### Searching crystals that contain nitrogen for a given minimum optical phonon frequency

One of 10 crystals that contain nitrogen is to be found whose minimum optical phonon frequency is 153 cm⁻¹, to within 3 cm⁻¹. r2SCAN calculations in the unnamed code treat one candidate at a time.

Already known for every candidate is its mean atomic mass:

```
candidate	mean atomic mass (u)
Si2N2O (Cmc2_1)	20.04
Si3Ge2SnN8 (Cc)	32.88
Sc2AlGaN4 (I-4)	30.33
ZnSnN2 (I-42d)	53.03
CuCSN (R3m)	30.41
GaIn5N6 (P3m1)	60.66
Sc3InN (Pm-3m)	52.74
InNi3N (Pm-3m)	60.98
Al3AsN2 (I-4m2)	30.65
Zn2GaPN4 (I-4)	35.94
```

Earlier results for crystals that contain nitrogen show that those with a higher mean atomic mass mostly have a lower minimum optical phonon frequency. This guides the choice.

1. Starting with Zn2GaPN4, the calculation gives 174 cm⁻¹.
2. Since the value is too high, the next candidate has a higher mean atomic mass: ZnSnN2, with 53.03 u. Result: 141 cm⁻¹.
3. Too low, so next a crystal with a lower mean atomic mass: Sc3InN, at 52.74 u. It gives 154 cm⁻¹.

This crystal meets the target 153 cm⁻¹, and the search ends.